Screening crystals that contain sodium by minimum direct gap

Among 15 crystals that contain sodium, one with a minimum direct gap of 1.193 eV within 0.200 eV is the goal. We compute the minimum direct gap candidate by candidate with PBE in FLEUR. The structures we use had previously been relaxed with a different method, PBEsol. The following table gives the known mean atomic mass of all candidates.

| candidate | structure | mean atomic mass (u) |
|---|---|---|
| Na2ScAgF6 | Fm-3m | 31 |
| NaPbI3 | cubic perovskite | 122 |
| NaLiH2 | P4/mmm | 8 |
| KNa2ScF6 | Fm-3m | 24 |
| Rb5NaSe3 | P-62m | 76 |
| K2NaCl3 | P-3m1 | 35 |
| Na2ClF | R-3m | 25 |
| NaLiZnS2 | I-4m2 | 32 |
| Na2YSe2F | Cmmm | 52 |
| Cs2NaYF6 | Fm-3m | 49 |
| Na3Ag2F5 | R-3m | 38 |
| NaSbTe2 | P3m1 | 100 |
| NaMgF3 | Pnma | 21 |
| NaBiTeSe | P3m1 | 110 |
| NaLi2H3 | P-3m1 | 7 |

The search draws on a trend among crystals that contain sodium: in earlier results, those with a higher mean atomic mass mostly show a smaller minimum direct gap. A calculation for NaMgF3, the first candidate, yields 7.031 eV. The value lies above the target, and NaPbI3, with a higher mean atomic mass of 122 u, comes next. The calculation yields 1.202 eV. With this result, the search has found the crystal it looks for.